# Which of the crystals of space group Pmma has the transverse speed of sound I was after

To find which of 10 crystals of space group Pmma reaches a transverse speed of sound of 1.928 km/s (within 0.100 km/s), I ran PBEsol in the unnamed plane-wave code on one candidate after another. For each candidate, the volume per atom is known from earlier calculations and is shown below.

| candidate | volume per atom (Å³) |
|---|---|
| TaNbPd2 | 16.2 |
| AlCuPd2 | 13.4 |
| CoW | 12.7 |
| IrW | 14.7 |
| SrCaGe2O6 | 10.7 |
| RuW | 14.5 |
| SrCa | 46.3 |
| In3Ru2Pb | 21.4 |
| ZrTaV4 | 15.3 |
| TaNbN2 | 10.4 |

Among crystals of space group Pmma, a larger volume per atom has mostly gone with a lower transverse speed of sound in earlier results. I relied on that when picking candidates.

The first run, on In3Ru2Pb, gives 2.317 km/s. This is too high, so a crystal with a larger volume per atom is next: SrCa, with 46.3 Å³. It gives 1.915 km/s. This is the one, and the search ends here.